This search looks for the biaxial strain in the (001) plane giving CoF2 (rutile) a mean nearest-neighbour distance of 1.9977 Å, with a tolerance of 0.0030 Å. Each run is a PBEsol calculation in the unnamed code. Only -1.6, -0.8, 0, +0.8 and +1.6 % are on offer as run settings.

Starting at 0 %, the result is 1.9803 Å. Because stretching a crystal usually moves its atoms apart, and the current value is too low, +0.8 % is the setting to try next. It gives 1.9925 Å. The last step went the right way but not far enough, so the next run is at +1.6 %, further on. It gives 2.0051 Å. Closing this one unmatched. +0.8 % is the closest result (1.9925 Å), but like its neighbour it sits outside the tolerance. Since 1.9977 Å lies between the results for +0.8 % and +1.6 %, a straight-line estimate puts it at about +1.13 %.